Using PBE+D3(BJ) in VASP, we searched for the biaxial strain in the (0001) plane at which the band gap of ZrHfSe3S (P3m1) equalled 0.22 eV within 0.02 eV. Runs could be carried out only at -1.5, 0, +0.75 and +1.5 %, so the search was restricted to these settings.

Starting at −1.5 %, we found 0.00 eV.

With the first run at the end of the available range and its result too low, every remaining candidate lay on one side. We took 0 % next and obtained 0.23 eV. With the result inside the tolerance around the target of 0.22 eV, the search finished after two runs.